Candidates are taken from 9 crystals of four elements and calculated one by one with FLEUR MaX-R8.1 at the LDA level, until one has a minimum direct gap within 0.100 eV of 0.937 eV. The calculations use structures previously relaxed with PBE. The candidates and their known mean atomic mass:

| candidate | structure | mean atomic mass (u) |
|---|---|---|
| BaHfAl2O6 | R32 | 46.6 |
| TlBiSeS | C2/m | 131.1 |
| HfPbSO2 | P4/mmm | 89.9 |
| Al3InAs2P2 | Pm | 50.9 |
| Sc3Al4InN8 | R-3m | 29.4 |
| Li2TaNbO6 | R3 | 38.4 |
| MgCd2TeSe2 | P3m1 | 89.1 |
| KLiCu2Te2 | P-3m1 | 71.4 |
| ScAl2Ga3N6 | P3m1 | 32.7 |

Among crystals of four elements, a higher mean atomic mass has mostly gone with a smaller minimum direct gap in earlier results, and the search uses this.

The first candidate is Al3InAs2P2. Its minimum direct gap is 1.073 eV. Too high. Next candidate with a higher mean atomic mass: MgCd2TeSe2 (89.1 u), result 0.430 eV. This is too low, so a crystal with a lower mean atomic mass is next: KLiCu2Te2, with 71.4 u. It gives 0.639 eV. No untried candidate has a mean atomic mass in the interval from 50.9 u to 71.4 u, which is where the results so far and the search rule place the wanted crystal. The search therefore ended without finding it. The closest result was 1.073 eV, obtained for Al3InAs2P2.